This search concerns Li2S (antifluorite): which pressure brings its maximum zone-centre phonon frequency without LO shift to 398.3 cm⁻¹, within 3.0 cm⁻¹? Each run is a calculation with PBEsol in Quantum ESPRESSO. Calculations are possible at 0, 1.5, 3 and 6 GPa and at no other settings.

Starting at 0 GPa, the result is 384.6 cm⁻¹. The first value, obtained at the extreme setting, falls short of the target. Only one side is left open, and the next run, with 1.5 GPa, gives 400.0 cm⁻¹. The target is 398.3 cm⁻¹, and this result falls within the tolerance. The search ends after two runs. An interpolation between the runs places the exact target of 398.3 cm⁻¹ at about 1.33 GPa.